At which biaxial strain in the (001) plane does the band gap of Ba2ZnMoO6 (Fm-3m) reach 4.00 eV, within 0.01 eV? Calculations with HSE06@PBE in GPAW 26.7.0 answer this. Before these calculations, the structures had been relaxed with PBEsol. The available settings are -2.25, -1.5, -0.75 and 0 %, and no others can be run.

Starting at 0 %, the calculation gives 4.14 eV. An end setting was tried first, and the value it gave lies above the target. The remaining candidates are therefore all on one side. −0.75 % is next and yields 4.11 eV. That step went the right way, though not far enough. A run at −2.25 %, further in the same direction, gives 4.01 eV. That meets the target within the tolerance, so the search finishes with three runs.